At which share of Cl replaced by Br does the density of Mg4AsCl5 (P-62m) come to 3.5 g/cm³, within 0.1 g/cm³? This is determined with LDA in SIESTA 5.4.2. Runs exist for 0, 60, 80 and 100 % and for no other setting.

The first run, at 60 %, gives 3.2 g/cm³. This falls short of the target, and a single point does not show which way to move. A run at 80 % gives 3.3 g/cm³. Right direction, but not far enough. The next run, at 100 %, gives 3.5 g/cm³. This is within tolerance of the target, and the search ends.